Calculations with MACE-MPA-0 in MACE determine the pressure at which Ba2Sc4ZrHfO12 (Pm) has a density of 6.13 g/cm³, to within 0.03 g/cm³. Runs are available only at 0, 4, 8 and 16 GPa.

First run, at 16 GPa: 6.35 g/cm³. The last result was too high. Given that pressure raises the density, 8 GPa is chosen next. It yields 6.11 g/cm³. The target was 6.13 g/cm³. This result is within tolerance, and the search stops here. Exactly 6.13 g/cm³ corresponds, by interpolation, to about 8.67 GPa.